Find the biaxial strain in the (001) plane at which GeSnO4 (P2_1/c) has a strain normal to the plane of −0.714 %, within 0.070 %. The runs use PBEsol in VASP 6.6.1. Only the settings -1, -0.5, +0.5 and +1 % can be used for runs.

We begin at −0.5 % and obtain 0.386 %. So far the result is too high, and a crystal that is stretched in a plane usually gets thinner across it. This points to +1 %, which gives −0.721 %. This is within the tolerance, and the search stops here, after two runs. To hit −0.714 % exactly, interpolation between the runs suggests about +0.991 %.